The goal is a transverse speed of sound of 1.51 km/s for LaPb3 (Cu3Au type), within 0.03 km/s. We vary the share of Pb replaced by Sn and calculate each setting with PBEsol in VASP 6.6.1. We pick the answer from 0, 33.3, 66.7 and 100 %, because those are the only settings we can run.

At 66.7 %, the first calculation yields 1.82 km/s.

This is too high, and one run does not show which way to go, so we try 100 % next. It gives 2.04 km/s.

The linear estimate from the last two runs points to about 20 %, so we run the nearest setting, 33.3 %, and get 1.65 km/s.

Fitting a straight line to the last two runs puts the target near 9 %. We take 0 %, the closest setting, which yields 1.52 km/s.

This meets the target of 1.51 km/s within the tolerance, which ends the search after four runs.